This search asks at which thickness of a film with (001) faces Nb (bcc) reaches a density of states near the Fermi level of 0.92 states/eV per atom, within 0.02 states/eV per atom. GPAW 26.7.0 with MS2 supplies the values. The crystal structures come from an earlier relaxation with PBEsol. Only the settings 4.9, 9.8, 14.7 and 19.6 Å are available for a run, and the search stays within them.

At 9.8 Å, the first calculation yields 0.97 states/eV per atom. The value is too high, but one run cannot tell us the direction. So we try 14.7 Å and obtain 1.11 states/eV per atom.

We reverse direction, because the last step increased the distance to the target. At 4.9 Å we get 0.91 states/eV per atom. This lies within the tolerance, so the search stops after three runs.